## Crystals that contain magnesium: search for a prescribed elastic constant C44

Among 9 crystals that contain magnesium, which one has an elastic constant C44 of 14.3 GPa, to within 0.9 GPa? Candidates are calculated one after the other with rev-vdW-DF2 in VASP 6.6.1. Values of the volume per atom from earlier calculations are available for each candidate and are shown in the table below.

```
candidate    structure  volume per atom (Å³)
Sr2MgS3          P-3m1                 23.73
MgH2O2           P-3m1                  8.02
Mg3H4O5          P-3m1                  8.34
MgZn3I8          P-3m1                 32.53
MgI2         CdI2 type                 34.17
MgGa2Se4          R-3m                 24.48
MgZnCl4          P-4m2                 24.91
Mg2Al2Te2S3      P-3m1                 24.05
MgC2            rutile                 12.70
```

In earlier results for crystals that contain magnesium, those with a larger volume per atom have mostly shown a lower elastic constant C44. The search makes use of this relation when selecting candidates.

MgH2O2 is taken as the first candidate. The calculated elastic constant C44 is 29.0 GPa.

This is too high, so a crystal with a larger volume per atom is chosen next: Mg2Al2Te2S3, with a volume per atom of 24.05 Å³. It gives 13.6 GPa.

With this result the search is complete after two runs. The crystal matches 14.3 GPa within the tolerance.